# Finding the thickness of a film with (11-20) faces that gives Si3C (R3m) a chosen surface energy

We want to know at which thickness of a film with (11-20) faces the surface energy of Si3C (R3m) reaches 0.895 J/m², within 0.010 J/m². We answer this with PET-OMAD-S calculations in UPET 0.3.1. Runs are available at 6.6, 9.9, 13.2 and 16.5 Å and at no other settings.

The first run, at 13.2 Å, gives 0.825 J/m².
The result is too low, but a single run says nothing about which way to go. A second run at 16.5 Å gives 0.794 J/m².
Because the last step moved the result away from the target, we go the other way, to 6.6 Å. The result is 1.041 J/m².
The target lies between the results at 6.6 Å and 13.2 Å, so the next run is at 9.9 Å, between them. It gives 0.898 J/m².
This is within the tolerance, so the search is complete.